The task is to find the strain along [001] under uniaxial stress at which NaLiCu2Se2 (P4mm) has a minimum direct gap of 0.387 eV, to within 0.004 eV. The calculations use PW91 in FLEUR. The structures used here had already been relaxed with another method, PBEsol. We can only run the calculation at the following settings: -3, -1.5, 0, +1.5 and +3 %.

We start at 0 % and obtain 0.369 eV. The result falls short of the target. To see which way to go, we make a second run at +3 %, giving 0.328 eV. Fitting a straight line through the last two results gives about -1.3 %. The next run is at -1.5 %, as close as we can get, and it gives 0.389 eV. This matches the target of 0.387 eV within the tolerance, so the search stops after three runs.